Problem: find the strain along [001] under uniaxial stress for which the volume per atom of CuBC4N4 (P-43m) is 15.518 Å³, within 0.004 Å³. Method: calculations with PBEsol, carried out in VASP. We are restricted to runs at -4.5, -3, -1.5 and 0 %.

We start at −1.5 %. The result is 15.500 Å³. It is known that stretching a crystal usually gives it more volume. Since the value so far is too low, this points the search toward 0 %, and that setting gives 15.520 Å³. So 0 % is the setting we were looking for: it gives 15.520 Å³, which meets the target, and it took two runs to get there.